We look among 14 crystals of space group P3m1 that contain phosphorus for one with a volume per atom of 23.55 Å³, within 0.50 Å³. The volume per atom is calculated for one candidate at a time, with PET-OMat-S in UPET 0.3.1. Below, each candidate appears with its known mean atomic mass.

| candidate | mean atomic mass (u) |
|---|---|
| AlGa3P2N2 | 40.8 |
| Al2Ga2AsP3 | 45.2 |
| MgSiP2 | 28.6 |
| AlGa3P4 | 45.0 |
| Ga3Sb2P | 80.6 |
| Ga3AsP2 | 57.7 |
| AlB2AsP2 | 30.9 |
| Al3Ga3As5P | 58.0 |
| In3Sb2P | 103.2 |
| B3Sb2P | 51.2 |
| Al3Sb2P | 59.2 |
| ScInPN | 51.2 |
| Al2GaSbP2 | 51.2 |
| SiSnP2 | 52.2 |

For crystals of space group P3m1 that contain phosphorus, mean atomic mass and volume per atom mostly rise together in earlier results. A higher mean atomic mass therefore suggests a larger volume per atom.

For AlGa3P2N2, the first candidate, the volume per atom is 16.03 Å³. Since the value is too low, we try Al3Ga3As5P. Its mean atomic mass of 58.0 u is higher. The result is 23.19 Å³. This crystal matches the target of 23.55 Å³. No further candidates are needed.